Which of 12 crystals that contain bromine has a volume per atom of 31.27 Å³, within 0.70 Å³? The volume per atom is calculated for one candidate at a time with PET-OMAD-S in UPET 0.3.1.

The table below gives the mean atomic mass of every candidate, which is known in advance.

| candidate | structure | mean atomic mass (u) |
|---|---|---|
| CsMgBr3 | P6_3/mmc | 79.39 |
| NaAgBrCl | R3m | 61.55 |
| Li4BrCl3 | Cmmm | 26.75 |
| LiBr | rock salt | 43.42 |
| CsCdBr2Cl | P4/mmm | 88.12 |
| PbBr2 | rutile | 122.34 |
| CaBr2 | fluorite | 66.63 |
| Ag5Br2Cl3 | Immm | 80.55 |
| RbPbI2Br | P4/mmm | 125.27 |
| SnBr2 | rutile | 92.84 |
| Mg2AsBr | P-6m2 | 50.86 |
| CaBr2 | rutile | 66.63 |

In earlier results for crystals that contain bromine, mean atomic mass and volume per atom have mostly risen together, a higher mean atomic mass going with a larger volume per atom. This helps decide which candidate to try.

The calculation for NaAgBrCl, the first candidate, gives 22.74 Å³. The result is below the target. The next candidate, SnBr2, has a higher mean atomic mass of 92.84 u and gives 35.35 Å³. By a linear estimate from the last two results, the target lies near a mean atomic mass of 82.72 u. The closest remaining candidate is Ag5Br2Cl3 (80.55 u), which gives 21.25 Å³. A linear estimate places the target at a mean atomic mass of about 89.28 u. The nearest candidate still available is CsCdBr2Cl, with 88.12 u, and its result is 31.38 Å³. This crystal is the one that was looked for, so the search ends after four runs.